### Finding the pressure that gives Al5Cu4Ag3 (Cmm2) a chosen density

We want the pressure that brings the density of Al5Cu4Ag3 (Cmm2) to 6.743 g/cm³, to within 0.060 g/cm³. Calculations with PBEsol in VASP are used to find it. The available settings are 0, 5, 10 and 20 GPa. Calculations at any other setting cannot be requested.

A first run at 0 GPa yields 6.641 g/cm³.

So far the result is too low, and pressure raises the density. The search therefore moves to 10 GPa, on the side that corrects this, and obtains 7.157 g/cm³.

The target lies between the results at 0 GPa and 10 GPa, so the next run is at 5 GPa, between the two. It gives 6.916 g/cm³.

No available setting meets the tolerance. The neighbouring settings 0 GPa and 5 GPa bracket the target of 6.743 g/cm³, yet both miss it. Of these, 0 GPa comes closest with 6.641 g/cm³. Interpolating linearly between their results puts the target at about 1.9 GPa.